Locating the biaxial strain in the (100) plane that gives CdSiAs2 (I-42d) a chosen minimum direct gap

Calculations with mBEEF, run in VASP, are used to find the biaxial strain in the (100) plane at which CdSiAs2 (I-42d) has a minimum direct gap of 1.11 eV to within 0.01 eV. No settings other than -1, 0, +1 and +2 % are available for calculation.

The search starts at +2 %, which gives 1.05 eV. An extreme setting was tried first and gave too low a value. The remaining options all lie on one side, so 0 % comes next: 1.17 eV. A linear estimate from the last two runs puts the target near +1.0 %. The closest setting available, +1 %, gives 1.11 eV. The result is close enough to the target, and no further runs are needed.

Table of runs, in order of execution:

| strain (%) | minimum direct gap (eV) |
|---|---|
| 2 | 1.05 |
| 0 | 1.17 |
| 1 | 1.11 |